To find the share of Sn replaced by Al at which Sn (I4_1/amd) attains a lattice parameter a of 5.8571 Å, within 0.0050 Å, we performed a series of MACE-MPA-0 calculations with MACE 0.3.16. Since runs are possible only at 0, 3.12, 6.25 and 12.5 %, the answer is restricted to these values.

At 0 %, the initial run gives 5.9572 Å.

With the first run at the edge of the range giving too high a value, the search could continue in one direction only, and the run at 6.25 % then gave 5.9056 Å.

Drawing a straight line through the last two points suggests that the target is reached at roughly 12.1 %. At the nearest available setting, 12.5 %, the calculation yields 5.8538 Å.

This value lies within the tolerance, so the search was complete after three runs.